# A target minimum direct gap among crystals of space group R3m

Which of 10 crystals of space group R3m has a minimum direct gap of 1.549 eV, within 0.060 eV? The minimum direct gap is calculated with LDA in VASP, one candidate at a time. The table lists the mean nearest-neighbour distance for each candidate, taken from earlier calculations.

```
candidate  mean nearest-neighbour distance (Å)
GaAlAs2                                 2.4352
GaInCdO4                                2.0199
GaAlSb2                                 2.6328
MgSiN2                                  1.7747
ScSbTeSe2                               2.7652
HgPbS2                                  2.5895
GaAlP2                                  2.3444
GaAlN2                                  1.8925
Al2TeSe                                 2.5370
Zn5TeSe4                                2.4291
```

Earlier results for crystals of space group R3m show that those with a larger mean nearest-neighbour distance mostly have a smaller minimum direct gap, and this guides the choice.

1. Calculated first, Zn5TeSe4 gives a minimum direct gap of 0.425 eV.
2. Since the value is too low, GaAlN2 follows, with its smaller mean nearest-neighbour distance of 1.8925 Å. The result is 2.890 eV.
3. The result is too high. Next is GaAlP2, whose mean nearest-neighbour distance is larger at 2.3444 Å, and it gives 1.813 eV.

After three runs, the search ends without a match. The results and the search rule point to a mean nearest-neighbour distance between 2.3444 Å and 2.4291 Å, and none of the remaining untried candidates lies in that range. The closest was GaAlP2, with 1.813 eV.